Selecting from crystals of space group P-3m1 by Debye temperature

The question is which of 11 crystals of space group P-3m1 reaches a Debye temperature of 350.46 K, with a tolerance of 20.00 K. Candidates are calculated individually with PET-OMat-S in UPET. The candidates and their known mean atomic mass are as follows.

\begin{tabular}{lr}
\hline
candidate & mean atomic mass (u) \\
\hline
Zr3CN2 & 52.28 \\
FeCo3 & 58.16 \\
In4CoCu7 & 80.25 \\
MnMoP2 & 53.21 \\
Mn2Fe & 55.24 \\
Ta2NbC3 & 81.81 \\
Ta4V6SiSn & 98.02 \\
Ni2HgSe3 & 92.48 \\
MgPb2S3 & 89.15 \\
MnCoTe2 & 92.27 \\
In4Au3Sn2 & 143.07 \\
\hline
\end{tabular}

The candidates are crystals of space group P-3m1. For such crystals of space group P-3m1, earlier results link a higher mean atomic mass with a lower Debye temperature in most cases. The choice relies on this link.

Zr3CN2 is calculated first and gives 640.37 K. To bring the value down, Ta4V6SiSn is calculated next, with a higher mean atomic mass of 98.02 u. It yields 346.41 K. This crystal meets the target, which ends the search.